### Dependence of the band gap of ScGaIn2N4 (P3m1) on pressure

Calculations with HSE06 in VASP 6.6.1 are used to find the pressure at which ScGaIn2N4 (P3m1) attains a band gap of 1.97 eV, to within 0.01 eV. All structures had been relaxed with PBE prior to the calculations reported here. Runs can be carried out at 0, 2.5, 5, 7.5 and 10 GPa, and at no other setting.

The search begins at 0 GPa, where the result is 1.81 eV. The value from the first run, made at the end of the available range, is too low. The search accordingly moves to the settings that remain on one side, beginning with 5 GPa, which gives 1.97 eV. The result therefore matches the target of 1.97 eV within the tolerance, and no further runs are needed.